Which biaxial strain in the (100) plane gives GaAl3N4 (I-42m) a phonon-limited hole mobility at 300 K in the strained plane of 52.8 cm²/(V s), to a tolerance of 0.4 cm²/(V s)? Runs with PBEsol in Quantum ESPRESSO settle the question. Mobilities combine HSE06 bands (VASP) with GGA electron–phonon couplings (Quantum ESPRESSO). Calculations are available at the following settings only: -4.5, -3, -1.5 and 0 %.

Starting at 0 %, one obtains 30.5 cm²/(V s). The search began at the end of the range. That first value was too low. So the remaining settings all lie on one side. Next comes -1.5 %, which gives 45.6 cm²/(V s). The last step went the right way but not far enough, so the next run is at -4.5 %, further on. It gives 53.0 cm²/(V s). That result lies within the tolerance, and the search is complete. Interpolated between the calculated points, a value of exactly 52.8 cm²/(V s) lies at about -4.42 %.